This section describes a search for the strain along [111] under uniaxial stress that brings the density of Al3Co (Cu3Au type) to 4.478 g/cm³, within a tolerance of 0.005 g/cm³. All runs used LDA in SIESTA 5.4.2. The setting can take only the values -2.4, -1.2, 0, +1.2 and +2.4 %, and no other values were available for the calculations.

The search begins at 0 %, with a result of 4.500 g/cm³. At this point the value is too high. It is known that stretching a crystal usually lowers its density. Following this, we chose +2.4 %, which gives 4.452 g/cm³. The linear estimate based on the last two runs is about +1.1 %. At +1.2 %, the nearest setting available, the result is 4.477 g/cm³. With 4.477 g/cm³ at +1.2 %, the target is met, after three runs.